### A target volume per atom among crystals that contain sulfur

This search runs through 12 crystals that contain sulfur one by one. It stops at a volume per atom of 25.138 Å³, within 0.300 Å³. All calculations use PET-MAD-S 1.6 in UPET.

The mean atomic mass of all candidates is already at hand:

```json
[
  {"candidate": "MgHg7Se2S6", "structure": "P3m1", "mean atomic mass (u)": 111},
  {"candidate": "HgPbTeS", "structure": "P4/mmm", "mean atomic mass (u)": 142},
  {"candidate": "Sc2AlGaS6", "structure": "Cm", "mean atomic mass (u)": 38},
  {"candidate": "CdSn2Pb3S6", "structure": "Pm", "mean atomic mass (u)": 97},
  {"candidate": "Li2CdSiS4", "structure": "I-42m", "mean atomic mass (u)": 35},
  {"candidate": "ZnCdCu4Sn2S8", "structure": "P-42m", "mean atomic mass (u)": 58},
  {"candidate": "IrPS", "structure": "Pmn2_1", "mean atomic mass (u)": 85},
  {"candidate": "ZrS2", "structure": "P4_2/nmc", "mean atomic mass (u)": 52},
  {"candidate": "KInCuS3", "structure": "Imm2", "mean atomic mass (u)": 52},
  {"candidate": "GaInS3", "structure": "R-3", "mean atomic mass (u)": 56},
  {"candidate": "HgPbTeS", "structure": "P3m1", "mean atomic mass (u)": 142},
  {"candidate": "CuAgHgGeS4", "structure": "I-4", "mean atomic mass (u)": 72}
]
```

Among crystals that contain sulfur, a higher mean atomic mass mostly goes with a larger volume per atom. Earlier results show this. The choice of candidate follows it.

1. HgPbTeS (P4/mmm) is calculated first. It gives 28.235 Å³.
2. That is too high. The next candidate has a lower mean atomic mass: CdSn2Pb3S6, at 97 u. It gives 25.163 Å³.

This is the crystal that was looked for. The search took two runs.